# Tuning the volume per atom of MgZnHg6Te6SeS (R3m) through the biaxial strain in the (0001) plane

Calculations with PET-OMat-S+D3(BJ) in UPET are used to find the biaxial strain in the (0001) plane at which the volume per atom of MgZnHg6Te6SeS (R3m) comes to 32.4 Å³, within 0.1 Å³. The available runs cover -1.5, -0.75, 0, +0.75 and +1.5 % and nothing in between.

The first run, at 0 %, gives 31.8 Å³. It is known that stretching a crystal usually gives it more volume. With the current value too low, the search moves to +1.5 % and obtains 32.4 Å³. This lies close enough to the target to end the search.